The question was which of 12 films that contain tellurium has an ionisation energy of 6.1 eV, within 0.1 eV. The ionisation energy was calculated with PBE0@PBE in GPAW 26.7.0, for one candidate at a time. The calculations were done on structures that had previously been relaxed with PBE.

Listed below is the band gap of each candidate, taken from earlier calculations.

```
candidate        crystal structure                     film  band gap (eV)
GeTe(11-20)                    R3m                    6.3 Å           1.67
Zn3TeSe2(10-10)                  –  10 Å, Te at the surface           2.65
SrCaTeS(11-20)                 R3m                    6.6 Å           2.83
Zn2TeSe(11-20)                 R3m                    4.2 Å           3.94
CdGe2Te3(11-20)                  –  13 Å, Cd at the surface           1.49
Mg3TeSeS(11-20)               P3m1                    4.3 Å           4.49
Ga4TeSe5(010)                    –  12 Å, Te at the surface           2.69
Pb6Te2SeS3(110)               P2/m                   11.5 Å           1.69
Pb5TeS4(110)                  C2/m                    8.2 Å           2.41
CdTe(10-10)                      –  12 Å, Te at the surface           2.51
Cd2TeS(11-20)                  R3m                    4.4 Å           3.51
MgZnTe2(11-20)                P3m1                    8.9 Å           3.63
```

Earlier results for films that contain tellurium show that those with a larger band gap mostly have a higher ionisation energy, and this was used to guide the choice of candidates.

First, Pb6Te2SeS3(110) was calculated, with a result of 5.4 eV. Too low, so the search moved to a larger band gap, choosing Ga4TeSe5(010) at 2.69 eV. It gave 6.2 eV. The target of 6.1 eV is met within the tolerance, so this crystal is the one that was sought.